Here's the question. At what pressure does the volume per atom of La2HfPbO6 (R-3) reach 16.27 Å³, within 0.05 Å³? We answer it with PET-OMat-S calculations in UPET. We can't pick any setting we like. We can run at 0, 1.5, 3 and 6 GPa, and only there.

Let's begin at 0 GPa. We get 16.56 Å³. The last value was too high. We know pressure lowers the volume per atom. That tells us the side to search. 1.5 GPa is next, and it gives 16.29 Å³. That is within the tolerance. We stop here.